Finding the biaxial strain in the (001) plane that gives Si2GeSnO8 (C2) the volume per atom we want

For Si2GeSnO8 (C2), we look for the biaxial strain in the (001) plane that brings the volume per atom to 15.87 Å³, within 0.08 Å³. Each run uses PBE in the unnamed code. The runs are limited to -3, -1.5, 0, +1.5 and +3 %, and nothing in between.

Running first at 0 %, we get 16.27 Å³. Right now we are too high. Here the physics helps: stretching a crystal usually gives it more volume. That points us to -3 %, which gives 15.45 Å³. A straight line through the last two runs hits the target at about -1.5 %. The nearest setting we can use is -1.5 %, and it gives 15.85 Å³. That falls inside the tolerance around the target, and we are done after three runs.

The table below lists every run from above, in the order we ran them.

```
strain (%)  volume per atom (Å³)
0                          16.27
-3                         15.45
-1.5                       15.85
```